Calculations with PBEsol in Quantum ESPRESSO 7.5 determine the pressure at which the change in volume per atom of Y2GaInO6 (R3) comes to -2.4 %, within 0.3 %. Runs are available only at 4, 8, 12 and 16 GPa.

The run at 8 GPa comes first and gives -4.6 %.
The value is below the target. To find the direction, a second run is made at 4 GPa, giving -2.4 %.
The target is reached at 4 GPa, with -2.4 %. In total, two runs were needed.